# SiO2 (P6_322): mean nearest-neighbour distance controlled by share of Si replaced by Sn

The question is which share of Si replaced by Sn gives SiO2 (P6_322) a mean nearest-neighbour distance of 1.6326 Å, allowing 0.0100 Å. It is settled by HSE06 calculations in VASP. The data cover the settings 0, 25, 50, 75 and 100 % and no others.

A first calculation at 100 % returns 1.9202 Å.

Too high a value at the very first setting, which lies at one end of the range, leaves settings on one side only. Of these, 50 % is tried next and gives 1.6626 Å.

The direction was right but the step too small. At 25 %, further on, the result is 1.6327 Å.

The search is complete after three runs, since the result lies within the tolerance.